Calculations with PBEsol in Quantum ESPRESSO 7.5 are used to find the strain along [100] under uniaxial stress at which the volume per atom of Al2GaIn3N6 (Cm) comes to 12.89 Å³, within 0.01 Å³. The available runs cover -3, -2, -1 and 0 % and nothing in between.

We start at 0 % and obtain 13.03 Å³. The value so far is too high. Since stretching a crystal usually gives it more volume, the next setting to try is -1 %, which gives 12.96 Å³. The last two results, joined by a straight line, suggest about -2.0 %. At -2 %, the nearest setting on offer, the value is 12.91 Å³. The direction was right, but the step was too short. A run at -3 %, further along, yields 12.85 Å³. The search ends without a match. The target, 12.89 Å³, falls between the results for -3 % and -2 %, two adjacent settings, yet both miss it by more than the tolerance. The nearest result is 12.91 Å³, from -2 %. Drawing a straight line between the two results puts the target at roughly -2.3 %.

Listed below, in order of execution, are the runs that the text has just walked through.

| strain (%) | volume per atom (Å³) |
|---|---|
| 0 | 13.03 |
| -1 | 12.96 |
| -2 | 12.91 |
| -3 | 12.85 |